**Tuning the lattice thermal conductivity at 300 K of Cs2PtCl6 (Fm-3m) through the pressure**

To find the pressure at which Cs2PtCl6 (Fm-3m) attains a lattice thermal conductivity at 300 K of 0.87 W/(m K), within 0.06 W/(m K), we performed a series of PBEsol calculations with Quantum ESPRESSO. Since runs are possible only at 0, 1, 2, 3 and 4 GPa, the answer is restricted to these values.

Starting at 4 GPa, we obtain 1.65 W/(m K).

With the first run at the edge of the range giving too high a value, the search could continue in one direction only, and the run at 2 GPa then gave 1.16 W/(m K).

Drawing a straight line through the last two points suggests that the target is reached at roughly 0.8 GPa. At the nearest available setting, 1 GPa, the calculation yields 0.86 W/(m K).

This value lies within the tolerance, so the search was complete after three runs.